Finding the share of Ge replaced by Si that gives Ge3N4 (I-43d) a chosen estimated Vickers hardness

My aim was to find the share of Ge replaced by Si for which the estimated Vickers hardness of Ge3N4 (I-43d) comes to 16.7 GPa with an accuracy of 0.4 GPa. I did this with r2SCAN in the unnamed code. The settings available to me were 0, 16.7, 50, 83.3 and 100 %, and no others.

I started at 83.3 % and got 23.3 GPa. With the value too high and only one point so far, I needed a second run to see the trend. At 16.7 % I got 18.0 GPa. A linear estimate from the last two runs put the target at about 0 %. I could not use that value exactly, so I ran 0 % instead and obtained 16.9 GPa. Since this lies within the tolerance, I took it as the final result and stopped.